### The band gap of BN (wurtzite) as a function of biaxial strain in the (0001) plane

For BN (wurtzite), we need the biaxial strain in the (0001) plane at which its band gap comes to 6.87 eV within 0.01 eV. We find it with G0W0@PBE runs in VASP. Prior to these calculations, each structure was relaxed using PBE. Any run has to use one of -0.75, 0, +0.75 and +1.5 %.

The first run, at 0 %, gives 6.75 eV. Since the result falls short and a single run cannot show the direction, we probe +1.5 %. The result is 6.87 eV. Since this falls within the tolerance, no further run is needed.